The aim is to find, among 13 crystals of four elements, one with a band gap of 2.99 eV, within 0.10 eV. Candidates are calculated one by one with PBE0 in Quantum ESPRESSO. Before these calculations, all structures were relaxed with r2SCAN. For all candidates, the mean atomic mass is known beforehand:

```
candidate    structure  mean atomic mass (u)
CsRbCd2Br6       Fm-3m                  92.3
LaScB2O6           R-3                  30.1
MgV2ZnF10           C2                  27.3
NaY2FeO6           R-3                  35.3
TiSiN2O             Cc                  24.0
KNaAg4S3            Cm                  65.5
LaScB2S6           R-3                  39.8
Ba2LaRuO6          R-3                  61.1
ScAl2B5N8           Cm                  16.6
NaLa2FeO6          R-3                  45.3
LaTiNO2     I2_12_12_1                  46.6
MgScS2I          I-4m2                  52.1
LaScAl2O6        P-3m1                  33.4
```

Among crystals of four elements, a higher mean atomic mass mostly goes with a smaller band gap, according to earlier results. The search uses this.

First calculated: NaY2FeO6, at 3.54 eV.

The value is above the target, so NaLa2FeO6 comes next. Its mean atomic mass, 45.3 u, is higher, and its result is 3.52 eV.

Since the value is above the target, a candidate with a higher mean atomic mass follows: MgScS2I, at 52.1 u. Result: 3.84 eV.

MgScS2I does not follow the rule of thumb: its result moved away from the target. Other factors besides mean atomic mass play a part. To bring the value down, KNaAg4S3 is taken next, with a higher mean atomic mass of 65.5 u. It gives 1.40 eV.

A linear estimate from the last two results gives a mean atomic mass of about 56.8 u. The closest remaining candidate is Ba2LaRuO6 (61.1 u), which yields 3.02 eV.

The target value 2.99 eV is met by this crystal, and the search stops.